### Volume per atom of Co3NiSi8 (R-3m) as a function of pressure, and where it meets the target

Using PBE in VASP 6.6.1, I looked for the pressure that brings the volume per atom of Co3NiSi8 (R-3m) to 11.752 Å³, to within 0.060 Å³. Keep in mind that we can run it at 0, 5, 10 and 20 GPa, and at no other setting.

The first run was at 0 GPa, with a result of 12.901 Å³. The value so far is too high. Since pressure lowers the volume per atom, the next setting belongs on the side that corrects this, so I tried 10 GPa, which gives 12.257 Å³. Drawing a straight line through the last two results puts the target at roughly 17.8 GPa. The closest setting I could use was 20 GPa, and it gave 11.756 Å³. This result is close enough to 11.752 Å³, so no further runs are needed. The search took three runs in total.